For CdTe (wurtzite) I wanted the strain along [1-100] under uniaxial stress at which the volume per atom reaches 34.86 Å³, within 0.01 Å³. I searched for it with PET-OMat-S+D3(BJ) calculations in UPET. The available settings are 0, +0.5, +1 and +1.5 %. No runs are possible between or beyond these values.

My first run was at +0.5 %. It gave 34.77 Å³.

At this point the result was too low. It is known that stretching a crystal usually gives it more volume, and that told me which side to search on. The next setting was +1.5 %, with a result of 34.86 Å³. Since this lies within the tolerance, no further runs were needed. The search took two runs in total.